**Tuning the density of NiRuSi2 (P2_1) by strain along [001] under uniaxial stress**

This search varies the strain along [001] under uniaxial stress for NiRuSi2 (P2_1). The target is a density of 7.449 g/cm³, give or take 0.004 g/cm³. The calculations use PBEsol in VASP 6.6.1. The runs are limited to -1.6, -0.8, 0, +0.8 and +1.6 %.

First run: at -1.6 %, the value is 7.537 g/cm³.

The value so far is too high. We know that stretching a crystal usually lowers its density. This points to -0.8 % as the next setting. It gives 7.516 g/cm³.

By a linear estimate, the target lies at about +1.75 %. The next run is at +1.6 %, the nearest available setting. It yields 7.450 g/cm³.

With 7.450 g/cm³ at +1.6 %, the target is met after three runs.